The task is to find the biaxial strain in the (001) plane that brings the band gap of SiPbO3 (cubic perovskite) to 1.464 eV, within 0.005 eV. Calculations with PBEsol in VASP 6.6.1 answer it. We restrict the search to -4.5, -3, -1.5 and 0 %, since the setup allows runs at these settings only.

We begin with a run at 0 %, which gives 1.558 eV.

At the outermost setting the first run gives a value that is too high. The remaining candidates all lie on one side, and the next run, with -1.5 %, gives 1.540 eV.

The direction is right and the step too small. We go on to -3 % and get 1.506 eV.

Drawing a straight line through the last two results, we expect the target at about -4.9 %. The closest setting we can use is -4.5 %, which gives 1.462 eV.

The value is close enough to 1.464 eV, so no further runs follow.